## Finding the strain along [1-100] under uniaxial stress at which GaSe (R3m) reaches a target mean nearest-neighbour distance

For GaSe (R3m), the aim is to find the strain along [1-100] under uniaxial stress at which the mean nearest-neighbour distance comes to 2.4438 Å, within 0.0005 Å, using r2SCAN+D3(BJ) calculations in the unnamed plane-wave code. Only the settings -2, -1, 0, +1 and +2 % were available for the runs.

First, 0 % is tried, giving 2.4428 Å. It is known that stretching a crystal usually moves its atoms apart. With the present value too low, the next run therefore uses +2 %, which yields 2.4454 Å. According to a linear estimate from the last two runs, the target lies near +0.8 %. The closest available setting, +1 %, gives 2.4441 Å. With this value inside the tolerance, the search is complete after three runs.

For reference, every run discussed in this section is collected in the following table in chronological order.

| strain (%) | mean nearest-neighbour distance (Å) |
|---|---|
| 0 | 2.4428 |
| 2 | 2.4454 |
| 1 | 2.4441 |